Volume per atom among crystals that contain aluminium

The question: which of 14 crystals that contain aluminium has a volume per atom of 12.52 Å³, within 0.50 Å³? The volume per atom is calculated with PBE in VASP, for one candidate at a time. The mean atomic mass of each candidate is known in advance. Here it is.

| candidate | mean atomic mass (u) |
|---|---|
| Al7Cu (Fm-3m) | 31.6 |
| Al3P2 (P-3m1) | 28.6 |
| AlO6 (P-3m1) | 17.6 |
| Al3In8N12 (Cm) | 50.8 |
| Al3GaIr (P4/mmm) | 68.6 |
| Al4B3Sb (P1) | 32.8 |
| Al4O (Cmmm) | 24.8 |
| AlAs2 (P4/nmm) | 58.9 |
| Al5N (R3m) | 24.8 |
| BaAl3 (Cu3Au type) | 54.6 |
| Al4CoRu3 (Im-3m) | 58.8 |
| Ta9Al (P1) | 165.6 |
| Li2AlO (C2/m) | 14.2 |
| AlIn3Sb4 (P-4m2) | 107.3 |

In crystals that contain aluminium, mean atomic mass and volume per atom mostly move together. Those with a higher mean atomic mass tend to have a larger volume per atom. We choose with this in mind.

Al3GaIr comes first. Its volume per atom is 21.88 Å³. This is above the target. Next comes Li2AlO, whose mean atomic mass is lower: 14.2 u. It gives 12.73 Å³. This is the crystal we were looking for.